Which crystal, of 13 crystals of space group P-6m2, reaches a formation energy of -0.9623 eV/atom, within 0.0900 eV/atom? Candidates are calculated singly with PBEsol in VASP. Below is the mean nearest-neighbour distance for each candidate, as found in earlier calculations.

<table>
<tr><th>candidate</th><th>mean nearest-neighbour distance (Å)</th></tr>
<tr><td>Nb4BP2N</td><td>2.306</td></tr>
<tr><td>MgTiInC</td><td>2.372</td></tr>
<tr><td>Na4SrCS</td><td>2.705</td></tr>
<tr><td>HfAlC2</td><td>2.139</td></tr>
<tr><td>Cu2BrN</td><td>2.012</td></tr>
<tr><td>InAg9Sn2</td><td>2.875</td></tr>
<tr><td>Zr2TaNbN4</td><td>2.213</td></tr>
<tr><td>Al2GaInO6</td><td>1.975</td></tr>
<tr><td>HfSiO4</td><td>1.698</td></tr>
<tr><td>Nb2WCN2</td><td>2.183</td></tr>
<tr><td>Sc7GaN8</td><td>2.118</td></tr>
<tr><td>KLi2CuS2</td><td>2.679</td></tr>
<tr><td>InNi4Si</td><td>2.367</td></tr>
</table>

In earlier results for crystals of space group P-6m2, mean nearest-neighbour distance and formation energy mostly rise together. A candidate with a larger mean nearest-neighbour distance is therefore expected to have a higher formation energy.

For Zr2TaNbN4, the first candidate, the formation energy comes out as -1.6102 eV/atom.

Too low. Next comes MgTiInC, with a larger mean nearest-neighbour distance of 2.372 Å. Result: -0.2867 eV/atom.

The last two results, joined by a straight line, reach the target at a mean nearest-neighbour distance of about 2.291 Å. Of those left, Nb4BP2N (2.306 Å) is closest. It gives -0.9864 eV/atom.

This crystal meets the target of -0.9623 eV/atom, and the search ends after three runs.